This page records a search for the strain along [0001] under uniaxial stress that brings the transverse strain of ScFeBi2O6 (R3) to -0.18 % (tolerance 0.02 %), using PET-OMat-S as implemented in UPET 0.3.1. Runs can be carried out at -1.5, -0.75, +0.75 and +1.5 % and at no other settings.

The value obtained at +0.75 %, the starting point, is -0.11 %.

The result up to this point is too high. Given that a crystal that is stretched in one direction usually shrinks across it, the setting +1.5 % is taken next, and it gives -0.22 %.

Between the adjacent settings +0.75 % and +1.5 %, the results bracket the target of -0.18 %, yet both lie outside the tolerance. The best available choice is therefore +1.5 %, which gives -0.22 %. By linear interpolation, the target corresponds to about +1.23 %.